## Formation energy among crystals that contain copper

Task: among 11 crystals that contain copper, find one with a formation energy of −1.766 eV/atom, within 0.070 eV/atom. Each candidate is calculated in turn with PBE+rVV10L in VASP.

Earlier calculations give the mean nearest-neighbour distance of each candidate. The table lists them.

| candidate | structure | mean nearest-neighbour distance (Å) |
|---|---|---|
| Cu3Au | Cu3Au type | 2.66 |
| Cu3Sn | P6_3/mmc | 2.64 |
| Li2TiCu2S4 | Cm | 2.32 |
| Ca2FeCuO4 | P4/mmm | 2.07 |
| TiCu4S4 | I-42m | 2.31 |
| Li2TiCu2S4 | I-42m | 2.32 |
| Al4Cu | I4/mmm | 2.71 |
| Cu3Sn | Pmmn | 2.63 |
| CuSbF4 | Cmmm | 2.15 |
| CoNiCuRu | F-43m | 2.51 |
| NiCu6Pt | P4/mmm | 2.54 |

The rule for crystals that contain copper is simple. A larger mean nearest-neighbour distance mostly comes with a higher formation energy. So mean nearest-neighbour distance guides the search.

We begin with Al4Cu and get −0.069 eV/atom. Above the target. The next candidate, TiCu4S4, has a smaller mean nearest-neighbour distance of 2.31 Å. It gives −0.652 eV/atom. Too high. Next is Ca2FeCuO4, whose mean nearest-neighbour distance is smaller (2.07 Å). The result is −1.955 eV/atom. From the last two results, a straight line points to a mean nearest-neighbour distance near 2.10 Å. CuSbF4 is nearest among the rest, at 2.15 Å. It gives −1.751 eV/atom. The result meets −1.766 eV/atom. This is the crystal we sought, found after four runs.